Among 12 crystals of space group C2, one is sought whose transverse speed of sound lies within 0.07 km/s of 2.45 km/s. Candidates are calculated one after the other, using PET-MAD-S 1.6 in UPET 0.3.1. For each candidate, the volume per atom is known from earlier calculations. The values follow.

| candidate | volume per atom (Å³) |
|---|---|
| Mg10InTl | 22.69 |
| Rb3NaH4 | 23.31 |
| Mg2Ag4GeSnSe8 | 26.59 |
| La2TaNbS8 | 23.57 |
| CuAg5As2S8 | 21.87 |
| TaNb2CN2 | 11.08 |
| Zn2Ga3InTe8 | 31.45 |
| Cd2Ge2AsP3 | 23.14 |
| Ga2Cu2TeS3 | 20.59 |
| Al2Cu2TeS3 | 20.32 |
| Nb4P4Se3S | 17.11 |
| CdCu2SnSe2S2 | 22.84 |

Among crystals of space group C2, those with a larger volume per atom mostly have a lower transverse speed of sound. The search uses this as a guide. The search starts with Mg2Ag4GeSnSe8. The result is 1.53 km/s. Too low. Ga2Cu2TeS3 is chosen next for its smaller volume per atom of 20.59 Å³. The result is 2.50 km/s. This crystal is the one sought. The search ends.